**Target mean nearest-neighbour distance of RbInS2 (I-42d) and the corresponding pressure**

Calculations with LDA in SIESTA were used to find the pressure at which RbInS2 (I-42d) attains a mean nearest-neighbour distance of 2.590 Å, within 0.003 Å. No settings other than 0, 1.5, 3 and 4.5 GPa can be used in the calculations.

At 1.5 GPa, the first calculation yielded 2.626 Å. The result up to this point was too high. This, together with the fact that pressure usually brings the atoms closer together, led to 3 GPa being calculated next, and 2.606 Å was obtained. By a linear estimate, the target is reached at about 4.2 GPa. The run at the nearest setting, 4.5 GPa, yielded 2.591 Å. The value agrees with the target of 2.590 Å within the tolerance, and the search was therefore stopped after three runs.